Using SevenNet-l3i5 in SevenNet 0.13.0, I looked for the strain along [110] under uniaxial stress at which the volume per atom of In3Ru (P4_2/mnm) equals 23.03 Å³ to within 0.02 Å³. The settings available to me were limited to -3, -1.5, 0, +1.5 and +3 %.

I started at +1.5 % and got 23.26 Å³. So far the value was too high. It is well established that stretching a crystal usually gives it more volume, so the next setting to try was -1.5 %, and it gave 23.11 Å³. The linear estimate from the last two runs is about -3.1 %. The nearest setting I can use is -3 %, which gives 23.03 Å³. This falls within the tolerance, and I stopped there.